Which of 12 crystals of space group Pm-3m has a shear modulus of 44.63 GPa, to within 3.00 GPa, is determined by calculating one candidate after another with rigid-ion Morse in LAMMPS 22 Jul 2025. The following table lists the mean nearest-neighbour distance of the candidates as determined in earlier calculations.

| candidate | mean nearest-neighbour distance (Å) |
|---|---|
| MnZn3O4 | 2.12 |
| Mg3ZnO4 | 2.11 |
| MgNi3O4 | 2.10 |
| ZnNi3O4 | 2.09 |
| SrMg3O4 | 2.29 |
| Ba7CaSn8O24 | 2.22 |
| Sr3MgO4 | 2.50 |
| CaZn3O4 | 2.20 |
| Ca3ZnO4 | 2.34 |
| Sr3ZnO4 | 2.50 |
| Ba3MgO4 | 2.66 |
| Ba7CaZr8O24 | 2.26 |

Among crystals of space group Pm-3m, earlier results indicate that the shear modulus is mostly lower where the mean nearest-neighbour distance is larger. This trend was used in selecting candidates.

The calculation for SrMg3O4, chosen as the first candidate, gives 69.73 GPa. This result is too high, so a crystal with a larger mean nearest-neighbour distance is taken next: Sr3MgO4, with a mean nearest-neighbour distance of 2.50 Å. It gives 46.74 GPa. This crystal is thus the one sought, and no further candidates were calculated. In total, two runs were made.